This section locates, by PBE calculations in VASP, the pressure for which the density of Zr2Co2SbP (R3m) equals 7.43 g/cm³ within 0.01 g/cm³. Calculations are available only at 0, 1.5, 3 and 4.5 GPa.

A first run at 0 GPa returns 7.29 g/cm³. It is known that pressure raises the density. As the result was too low, the search moved to 1.5 GPa and obtained 7.36 g/cm³.

A straight line through the two most recent points meets the target near 3.0 GPa. The run at 3 GPa, the nearest possible setting, yields 7.43 g/cm³. This result lies within the tolerance, which ends the search after three runs.